Which of the films that contain bismuth has the wanted ionisation energy

There are 13 films that contain bismuth to choose from. The aim is an ionisation energy of 6.3 eV, within 0.1 eV. Candidates are calculated one after the other with PBE in VASP.

Earlier calculations give the band gap for every candidate. The following table lists them.

```json
[
  {"candidate": "ZnSnBi2(11-20)", "crystal structure": "R3m", "film": "4.7 Å", "band gap (eV)": 0.4},
  {"candidate": "GaInBiAs(11-20)", "crystal structure": "R3m", "film": "8.9 Å", "band gap (eV)": 0.5},
  {"candidate": "TaBiO4(110)", "crystal structure": "I4_1/amd", "film": "5.3 Å", "band gap (eV)": 3.1},
  {"candidate": "LaAl2BiO6(100)", "crystal structure": "I-42m", "film": "5.4 Å", "band gap (eV)": 3.4},
  {"candidate": "Bi2SO2(101)", "crystal structure": "I4/mmm", "film": "11.1 Å", "band gap (eV)": 1.7},
  {"candidate": "NaBiTeSe(11-20)", "crystal structure": "R3m", "film": "4.4 Å", "band gap (eV)": 1.7},
  {"candidate": "BiF3(001)", "crystal structure": "Pnma", "film": "7.6 Å", "band gap (eV)": 4.4},
  {"candidate": "Ba2AgAuBi2(11-20)", "crystal structure": "P-6m2", "film": "5.0 Å", "band gap (eV)": 0.7},
  {"candidate": "TaSi2BiO8(100)", "crystal structure": "I-4m2", "film": "3.4 Å", "band gap (eV)": 1.7},
  {"candidate": "Cd2Si2BiAs3(11-20)", "crystal structure": "–", "film": "8 Å, Bi at the surface", "band gap (eV)": 0.2},
  {"candidate": "InBBiAs(11-20)", "crystal structure": "R3m", "film": "4.1 Å", "band gap (eV)": 0.8},
  {"candidate": "LiBiI4(110)", "crystal structure": "Imma", "film": "6.3 Å", "band gap (eV)": 2.3},
  {"candidate": "GaBi(110)", "crystal structure": "zinc blende", "film": "4.6 Å", "band gap (eV)": 0.6}
]
```

We draw on earlier results for films that contain bismuth. In these, a larger band gap usually comes with a higher ionisation energy. The search is guided accordingly.

First, Ba2AgAuBi2(11-20) is calculated. Its ionisation energy is 3.6 eV. Too low. We move to a larger band gap and select TaBiO4(110), with 3.1 eV. There the value is 7.5 eV. A straight line through the last two results puts the target at a band gap of about 2.4 eV. Of the remaining candidates, LiBiI4(110) comes nearest, at 2.3 eV. It gives 6.3 eV. This crystal meets the requirement, and the search ends.